The surface energy of films with (11-20) faces and the closest match to a target

Among 10 films with (11-20) faces, which one reaches a surface energy of 1.9 J/m² within 0.1 J/m²? PBE calculations in VASP 6.6.1 test one candidate at a time.

The mean nearest-neighbour distance of each candidate is known from earlier calculations and is listed below.

| candidate | crystal structure | film | mean nearest-neighbour distance (Å) |
|---|---|---|---|
| AlGaAsN(11-20) | R3m | 5.4 Å | 2.0200 |
| ScInCdO4(11-20) | R3m | 5.2 Å | 2.0624 |
| Sn3TeSe2(11-20) | P-3m1 | 4.4 Å | 2.8089 |
| NiPd(11-20) | R-3m | 5.4 Å | 2.4944 |
| CdHg(11-20) | R-3m | 14.2 Å | 3.0491 |
| NaCoO2(11-20) | R-3m | 5.9 Å | 1.9814 |
| Ti(11-20) | hcp | 7.3 Å | 2.7478 |
| K2Pb2SbP(11-20) | P3m1 | 4.4 Å | 2.9260 |
| LiAlO2(11-20) | R-3m | 5.6 Å | 1.8531 |
| SrSnSe2(11-20) | R-3m | 8.8 Å | 2.8466 |

The search is guided by a trend seen in earlier results for films with (11-20) faces: where the mean nearest-neighbour distance is larger, the surface energy is mostly lower.

For the first candidate, ScInCdO4(11-20), the surface energy comes out as 1.0 J/m². The value is too low. With a smaller mean nearest-neighbour distance of 1.8531 Å, LiAlO2(11-20) is next and gives 1.9 J/m². This crystal meets the target of 1.9 J/m² within the tolerance and is the one that was looked for.